The density of Al4Pt3Ir (R3) as a function of strain along [0001] under uniaxial stress

At which strain along [0001] under uniaxial stress does the density of Al4Pt3Ir (R3) reach 12.394 g/cm³, within 0.008 g/cm³? This is answered here by calculations with PBE in the unnamed code. For reference, the available settings are -2, -1, 0, +1 and +2 %, and no others.

We begin at 0 %, which gives 12.474 g/cm³. The current value is too high. From physics, stretching a crystal usually lowers its density, so the search steps to +2 %. This gives 12.394 g/cm³. With this, the target of 12.394 g/cm³ is reached within the tolerance, and no further runs are needed.